This workflow searches 11 crystals of three elements for a band gap of 0.64 eV, accepting results within 0.10 eV. Each candidate is calculated in turn with vdW-DF-cx in SIESTA 5.4.2. The formation energy of each candidate is known from earlier calculations and is listed below.

| candidate | structure | formation energy (eV/atom) |
|---|---|---|
| PbZrO3 | Pnma | −2.720 |
| La2AlCu | P4/mmm | −0.185 |
| In2SbAs | P-4m2 | −0.102 |
| HfSnC2 | P-4m2 | 0.320 |
| ZnGeN2 | P-6m2 | 0.508 |
| CdSiAs2 | I-42d | −0.081 |
| MgGeO2 | P4mm | −1.755 |
| Ca2MgTe3 | Cc | −1.224 |
| CsPbF3 | cubic perovskite | −2.706 |
| GeSnO2 | P4mm | −1.280 |
| Ca3BiN | Pm-3m | −1.305 |

In earlier results for crystals of three elements, crystals whose formation energy is higher mostly have a band gap that is smaller. This trend steers the search. For the first candidate, In2SbAs, the result is 0.00 eV. Since the value is too low, La2AlCu is tried next because of its lower formation energy of −0.185 eV/atom. Its result is 0.00 eV. Too low. The next choice is GeSnO2, whose formation energy of −1.280 eV/atom is lower, and it yields 0.60 eV. This crystal meets the target of 0.64 eV, which concludes the search after three runs.